There are 14 crystals of two elements to choose from, and the aim is a bulk modulus of 96 GPa, within 8 GPa. Each candidate's bulk modulus is computed separately at the PBEsol level in the unnamed plane-wave code. Previous calculations provide the volume per atom for all of the candidates. These values are given below.

```json
[
  {"candidate": "NiB (Cmcm)", "volume per atom (Å³)": 7.840},
  {"candidate": "LuAl3 (Cu3Au type)", "volume per atom (Å³)": 17.791},
  {"candidate": "GeO2 (rutile)", "volume per atom (Å³)": 9.425},
  {"candidate": "TiB2 (P6/mmm)", "volume per atom (Å³)": 8.371},
  {"candidate": "CoCu (Amm2)", "volume per atom (Å³)": 10.862},
  {"candidate": "Pd2Si (antifluorite)", "volume per atom (Å³)": 15.073},
  {"candidate": "GdBi (rock salt)", "volume per atom (Å³)": 31.203},
  {"candidate": "In6Rh (P4/mmm)", "volume per atom (Å³)": 23.373},
  {"candidate": "TiO2 (Pbca)", "volume per atom (Å³)": 10.636},
  {"candidate": "SiGe7 (Pmn2_1)", "volume per atom (Å³)": 22.378},
  {"candidate": "MoP (NiAs type)", "volume per atom (Å³)": 14.134},
  {"candidate": "In2Ni (I4/mcm)", "volume per atom (Å³)": 18.068},
  {"candidate": "Al3Cu (C2/m)", "volume per atom (Å³)": 14.738},
  {"candidate": "Nb2C (CdI2 type)", "volume per atom (Å³)": 13.814}
]
```

Among crystals of two elements, a larger volume per atom has generally gone together with a lower bulk modulus in earlier results. The search makes use of this.

For SiGe7, the first crystal calculated, the bulk modulus is 71 GPa.

Being too low, the result points towards a smaller volume per atom. The choice falls on In2Ni (18.068 Å³), which gives 91 GPa.

The target of 96 GPa is matched to within the tolerance, and the search among the crystals stops here.